Searching crystals that contain antimony for a wanted band gap

Task: among 11 crystals that contain antimony, find one with a band gap of 2.8 eV, within 0.1 eV. Each candidate is calculated separately with revPBE in ABINIT 10.8.3. The crystal structures were relaxed beforehand with PBE, a different method from the one used for these values. Below, the known mean atomic mass of each candidate is listed:

```
candidate,structure,mean atomic mass (u)
SrSb2O6,P-31m,47.5
Ru2Sb2TeS,P2_1,100.9
Ga2In2SbAs2P,C2,84.0
AlBSbP,Pmm2,47.6
Al3InSb2As2,Cmm2,73.6
TaSbO5,I4mm,54.7
CaSb2O6,P-31m,42.2
Al5Sb2AsP2,C2,51.5
BaSb2O6,P-31m,53.0
CaMg2Sb2,P-3m1,66.4
Ga2In2Sb3P,C2,95.7
```

Earlier results for crystals that contain antimony show that those with a higher mean atomic mass mostly have a smaller band gap, and this guides the choice. The search begins with Ga2In2SbAs2P, whose band gap is 0.0 eV. That is too low, so the next candidate should have a lower mean atomic mass: CaSb2O6, with 42.2 u. It gives 2.8 eV. The search among the candidates therefore ends with this crystal, whose result lies within the tolerance.